**Finding the strain along [010] under uniaxial stress that gives FeMoB8 (C2/m) a target volume per atom**

This workflow looks for the strain along [010] under uniaxial stress that brings the volume per atom of FeMoB8 (C2/m) to 7.887 Å³, with a tolerance of 0.006 Å³. The calculations use PBE in VASP. No run can be made at settings other than -2.25, -1.5, -0.75 and 0 %.

The starting point is 0 %, and the result there is 7.964 Å³. The current result is too high. Since stretching a crystal usually gives it more volume, the next setting is chosen on the side that corrects this, which is -1.5 %. It gives 7.885 Å³. This value matches 7.887 Å³ within the tolerance, which ends the search. Interpolating the results gives about -1.462 % as the setting where exactly 7.887 Å³ would be reached.